Calculations with revPBE+D3(BJ) in CP2K are made one candidate at a time to find which of 11 crystals of space group Cm has a band gap of 0.93 eV, within 0.05 eV. All structures were relaxed with PBE before these calculations.

For every candidate, the mean atomic mass is known in advance, as listed here.

```
candidate   mean atomic mass (u)
AlGaIn3As5                    82
Ga3InAs4                      78
Ga3InO6                       42
AlGa2InO6                     38
AlGaIn3P5                     60
Ga3InSb4                     101
AlGaIn3N5                     51
Ga3InN4                       48
AlGaIn2N4                     48
MgZnCd2Te4                   103
AlGaIn3Sb5                   105
```

Among crystals of space group Cm, those with a higher mean atomic mass have mostly had a smaller band gap in earlier results, and the search uses this as a guide. First, AlGaIn3N5 is calculated. Its band gap is 0.40 eV. This is below the target, so the next candidate has a lower mean atomic mass: AlGa2InO6, with a mean atomic mass of 38 u. It gives 2.15 eV. Since the value exceeds the target, a crystal with a higher mean atomic mass is chosen next. This is Ga3InN4, at 48 u, which gives 0.91 eV. The result agrees with the target of 0.93 eV within the tolerance. The search ends with this crystal.